At which biaxial strain in the (001) plane does the density of GaAs (zinc blende) reach 5.099 g/cm³, within 0.007 g/cm³? Calculations with PBE in GPAW 26.7.0 answer this. Calculations are available only at the following settings: -2.4, -1.6, -0.8 and 0 %.

We start at 0 % and obtain 5.007 g/cm³. So far the result is too low. It is known that stretching a crystal usually lowers its density. The search therefore continues with −1.6 % and obtains 5.100 g/cm³. The result is close enough to the target of 5.099 g/cm³, and the search stops here.